Among 11 films that contain oxygen, one with an electron affinity of 2.59 eV is sought, within 0.10 eV. The candidates are calculated one by one with PBE+D3(BJ) in SIESTA 5.4.2. The structures used here come from an earlier relaxation with PBEsol.

The following values of the band gap were calculated earlier. There is one per candidate.

```
candidate         crystal structure    film  band gap (eV)
SnO2(0001)                   P3_121   6.3 Å           1.49
MgZn2CdO4(010)                   Cm   6.6 Å           1.60
Si3GeO8(010)                   Immm   9.0 Å           2.95
ZnSnO3(001)                    C2/m  17.7 Å           1.34
ZnSb2O6(001)               P4_2/mnm   4.7 Å           0.99
LiAlO2(11-20)                  R-3m   5.6 Å           3.55
GeO2(100)                    rutile   6.6 Å           2.31
Ba2CaB2O6(100)                 C2/m   4.2 Å           2.53
AlInCu2O4(10-10)              P-3m1  10.6 Å           0.53
SiGeN2O(100)                   P2_1  19.2 Å           3.02
SiO2(001)                  P4_12_12  21.1 Å           4.04
```

For films that contain oxygen, earlier data link band gap and electron affinity in opposite directions. A larger band gap mostly comes with a smaller electron affinity. The search follows this link.

The search starts with SnO2(0001). The result is 6.19 eV. This is too high. So a crystal with a larger band gap is next: LiAlO2(11-20), with 3.55 eV. It gives 2.39 eV. By a straight line through the last two results, the target lies near a band gap of 3.44 eV. The next candidate is SiGeN2O(100), with 3.02 eV. It gives 3.72 eV. Result: none found. The band gap sought lies between 3.02 eV and 3.55 eV, judging by the search rule and the data gathered. Every candidate inside that window has already been tried. The best result belongs to LiAlO2(11-20), at 2.39 eV.